This section finds, by PBEsol calculations in Quantum ESPRESSO, the pressure at which the density of Co3PtSi2Ge2 (Pm) comes within 0.03 g/cm³ of 9.45 g/cm³. Calculations are available only at 0, 3, 6 and 12 GPa.

At 0 GPa, the calculation yields 9.25 g/cm³. It is known that pressure raises the density. As the value so far is too low, the search continued with 3 GPa. The result was 9.39 g/cm³.

The value moved toward the target without reaching it, so the setting is taken further, to 12 GPa. Result: 9.78 g/cm³. The target lies between the results at 3 GPa and 12 GPa, so the next run is at 6 GPa, between the two. It gives 9.53 g/cm³. Between the adjacent settings 3 GPa and 6 GPa the result passes the target 9.45 g/cm³, but neither value is within the tolerance. The nearest result belongs to 3 GPa and is 9.39 g/cm³. Interpolating linearly, the target would be reached at about 4.3 GPa.

The following table lists all runs, ordered by time of execution.

| pressure (GPa) | density (g/cm³) |
|---|---|
| 0 | 9.25 |
| 3 | 9.39 |
| 12 | 9.78 |
| 6 | 9.53 |